Which pressure gives SnSe2 (2H-MoS2 type) the density we want?

Calculations with PBE+D3(BJ), run in the unnamed code, are used here to find the pressure that brings the density of SnSe2 (2H-MoS2 type) to 7.18 g/cm³ within 0.05 g/cm³. Runs are possible at -1, 0, 0.3, 0.7, 1.5, 5, 7.5 and 10 GPa, and at no other settings.

At 0 GPa, the starting point, the result is 6.28 g/cm³. It is well established that pressure raises the density. Given that the current value is too low, 5 GPa is the natural next choice, and it yields 6.77 g/cm³.

Drawing a straight line through the last two results points to roughly 9.18 GPa. The closest setting on offer, 10 GPa, yields 7.17 g/cm³. This lands close enough to the target of 7.18 g/cm³, and the search stops there.